Using LDA in VASP 6.6.1, I look for the biaxial strain in the (001) plane at which CdSnO3 (C2/m) reaches a density of 6.884 g/cm³, within 0.006 g/cm³. The settings I can compute are limited to -2, -1, 0, +1 and +2 %.

The first run, at 0 %, gives 6.867 g/cm³. Result so far: too low. It is known that stretching a crystal usually lowers its density, which points to −2 %. That run gives 6.921 g/cm³.

The linear estimate from the last two runs is about −0.6 %. I run the closest setting, −1 %, and get 6.895 g/cm³. I found no setting that works. The target of 6.884 g/cm³ lies between the results for −1 % and 0 %, which are neighbours in the list, yet both miss the tolerance. Closest: −1 %, with 6.895 g/cm³. Linear interpolation puts the target near −0.6 %.